Finding the biaxial strain in the (0001) plane at which TiNiO3 (R-3) reaches a wanted density

At which biaxial strain in the (0001) plane does the density of TiNiO3 (R-3) reach 5.015 g/cm³, within 0.010 g/cm³? We answer this with PET-OMat-S calculations in UPET. Runs can be performed at -2.4, -1.2, 0, +1.2 and +2.4 %, but not at any intermediate setting.

Starting at -2.4 %, we obtain 5.090 g/cm³. Given that stretching a crystal usually lowers its density, we step from a result that is too high to 0 %. There we find 4.949 g/cm³.

Drawing a straight line through the latest two points puts the target near -1.1 %. At -1.2 %, the closest setting, the result is 5.017 g/cm³. This is within the tolerance, so the search ends here after three runs.